# Which of the crystals of space group C2/m has the wanted formation energy

Which of 11 crystals of space group C2/m has a formation energy of −1.95 eV/atom, within 0.10 eV/atom? We calculate the formation energy with PBEsol in Quantum ESPRESSO 7.5, one candidate at a time. The table below lists the volume per atom of every candidate, taken from earlier calculations.

\begin{tabular}{lr}
\hline
candidate & volume per atom (Å³) \\
\hline
RhRu2 & 13.4 \\
Hf5SnN6 & 12.1 \\
Al2O3 & 9.4 \\
NbCoO4 & 11.6 \\
Ga2O3 & 10.6 \\
Hf5NbN6 & 11.2 \\
HfWN2 & 10.8 \\
LiSc & 20.7 \\
TaNb3P4 & 15.9 \\
VO2 & 11.1 \\
In3Cu5O4 & 16.0 \\
\hline
\end{tabular}

Among crystals of space group C2/m, a larger volume per atom mostly goes with a higher formation energy, as earlier results show. The search uses this to choose its candidates.

The first candidate, VO2, gives −2.46 eV/atom. A larger volume per atom should raise the value, so we try Hf5SnN6 (12.1 Å³) and find −1.42 eV/atom. The last two points, on a straight line, place the target near a volume per atom of 11.6 Å³. We choose NbCoO4, whose volume per atom of 11.6 Å³ comes closest, and obtain −2.03 eV/atom. This value meets the target of −1.95 eV/atom, so the search has found its crystal.